I look for the share of Co replaced by Ni at which the lattice parameter a of FeCo (C2/m) comes to 9.0535 Å, within 0.0010 Å, using MACE-MPA-0 in MACE 0.3.16. I can give results for 0, 8.33, 12.5 and 25 % only, since these are the settings at which runs are possible.

At 0 %, the first result is 9.0416 Å.

The first run uses the setting at one end of the range and gives a value that is too low. Only settings on one side remain, so 8.33 % comes next. It gives 9.0531 Å.

This falls within the tolerance, so I ended the search.